# The biaxial strain in the (0001) plane at which Li2Mn3CoO8 (R3m) reaches a chosen volume per atom

At which biaxial strain in the (0001) plane does Li2Mn3CoO8 (R3m) have a volume per atom of 9.51 Å³, within 0.01 Å³? To find out, we run PBEsol calculations in VASP at several settings. Here the available settings are -1, -0.5, 0, +0.5 and +1 %, and results exist for no others.

At −0.5 %, the first run gives a value of 9.34 Å³. We know that stretching a crystal usually gives it more volume. With the value so far too low, this tells us to continue with +0.5 %, and that run yields 9.45 Å³. A straight line through the last two runs reaches the target at about +1.05 %. The nearest available setting is +1 %, which gives 9.51 Å³. This meets the target of 9.51 Å³ within the tolerance, which ends the search.

The table below lists every run described above, in the order in which it was carried out.

| strain (%) | volume per atom (Å³) |
|---|---|
| −0.5 | 9.34 |
| 0.5 | 9.45 |
| 1 | 9.51 |